At which pressure does the lattice parameter c of K2InAuI6 (P4/mmm) reach 11.2022 Å, within 0.0400 Å? We answer this with calculations using PBE in Quantum ESPRESSO. Runs are available at 0, 2, 4 and 6 GPa and at no other settings.

We start at 0 GPa and get 12.0152 Å. Our current value is too high. Because pressure usually shortens the lattice parameters, the next run uses 4 GPa, and the result is 11.3869 Å. Drawing a straight line through the last two results, we expect the target near 5.2 GPa. We run at 6 GPa, the closest setting we can use, and get 11.2060 Å. We are now close enough to the target of 11.2022 Å, and the search is complete after three runs.